Which of 12 crystals of space group P3m1 has an elastic constant C11 of 182.0 GPa, within 10.0 GPa? We calculate the elastic constant C11 one candidate at a time with MACE-MPA-0 in MACE.

From earlier calculations, the candidates have the following volumes per atom:

| candidate | volume per atom (Å³) |
|---|---|
| Al4B4As3P5 | 16.9 |
| TaNbCo8Mo2 | 12.5 |
| Ga3AsP2 | 21.8 |
| TaCoRe | 14.9 |
| Cd3TeSeS | 31.0 |
| Zr5NbC3N3 | 12.4 |
| MgZn8CdO10 | 12.8 |
| Co3Ag2Ru | 13.8 |
| NiPtRuSi6 | 15.1 |
| AlNiRu | 12.9 |
| AlIn5Pd3 | 21.8 |
| AlGa2In3Sb6 | 32.9 |

Guided by earlier results, in which crystals of space group P3m1 with a larger volume per atom mostly show a lower elastic constant C11, the search proceeds accordingly. First, Cd3TeSeS is calculated: 61.2 GPa. Since the value lies below the target, we turn to Ga3AsP2, whose volume per atom is smaller at 21.8 Å³. It gives 138.3 GPa. Joining the last two results by a straight line gives a volume per atom of about 16.6 Å³ for the target. Al4B4As3P5, with 16.9 Å³, is nearest and gives 133.5 GPa. Contrary to the rule of thumb, Al4B4As3P5 moved the result away from the target. The volume per atom alone does not decide, and the search goes on. To raise the result, the next candidate has a smaller volume per atom: Co3Ag2Ru at 13.8 Å³, yielding 278.7 GPa. From a straight line through the last two points, the target lies at a volume per atom near 15.9 Å³. We calculate NiPtRuSi6 (15.1 Å³) and obtain 183.9 GPa. This crystal is the one sought, and the search ends.